The aim here is to find the pressure at which Al2Cu (I4/mcm) attains a lattice parameter a of 5.9957 Å, to within 0.0060 Å. The answer comes from calculations with MACE-MPA-0, run in MACE 0.3.16. Within this study, a crystal can be computed at 0, 2.5, 5 and 7.5 GPa only.

The search begins at 7.5 GPa, where the result is 5.9160 Å.

It is well established that pressure usually shortens the lattice parameters. As the current result was too low, the setting 5 GPa was the sensible next choice, and it returned 5.9536 Å.

A straight line through the last two runs reaches the target at about 2.2 GPa. The nearest available setting is 2.5 GPa, which gives 5.9947 Å.

The result falls within the tolerance, which concludes the search.

Taken together, the runs described above are set out in the table that follows, in chronological order.

| pressure (GPa) | a (Å) |
|---|---|
| 7.5 | 5.9160 |
| 5 | 5.9536 |
| 2.5 | 5.9947 |